Aim: find among 15 crystals of space group C2/m one whose net spin moment per atom is 0.12 μB, within 0.03 μB. Candidates are run one by one with PBE in GPAW 26.7.0. The geometries used here come from an earlier relaxation with PBEsol.

The density of states near the Fermi level of each candidate is known from earlier calculations:

| candidate | DOS within 0.2 eV of the Fermi level (states/eV per atom) |
|---|---|
| FeNiRu2 | 1.159 |
| FeAu3 | 0.672 |
| Co3NiIr2 | 1.302 |
| Co6Pd | 1.028 |
| Sr2NbRuO6 | 0.326 |
| MnCuB8 | 0.283 |
| VBiTe4 | 0.831 |
| TaMnSi2Pb2 | 0.583 |
| LaCoP3 | 0.574 |
| AlRuSb2O6 | 0.349 |
| TaFeSi2Pb2 | 0.580 |
| Co5Si3Ge2 | 0.565 |
| CoCuAu2 | 0.934 |
| CaZrMn4Si4 | 0.536 |
| CaHfMn4Si4 | 0.510 |

Previous results suggest that, for crystals of space group C2/m, the net spin moment per atom is mostly larger where the density of states near the Fermi level is higher. Candidates are picked with this in mind. The first candidate is CaZrMn4Si4, and its net spin moment per atom comes out as 0.69 μB. As the result is above the target, the next candidate should have a lower density of states near the Fermi level. Sr2NbRuO6, at 0.326 states/eV per atom, comes out at 0.10 μB. That matches the target of 0.12 μB. Search closed after two runs.